To determine the pressure that gives TiO2 (I4_1/amd) a band gap of 3.600 eV (within 0.004 eV), I performed calculations with HSE06 in VASP. The atomic positions and cell shapes are those obtained by an earlier relaxation with PBE. The available data are limited to the settings 0, 4, 8 and 12 GPa.

The run at 8 GPa, with which I began, gives 3.554 eV.

The value is below the target, and a single run does not show which way to go. A second calculation at 12 GPa gives 3.514 eV.

Drawing a straight line through the two most recent points, I expect the target at about 3.4 GPa. The nearest setting I can use is 4 GPa, giving 3.583 eV.

The direction was right, the distance too small. Going on to 0 GPa, I find 3.598 eV.

With this result inside the tolerance, no further runs are needed. The search took four runs.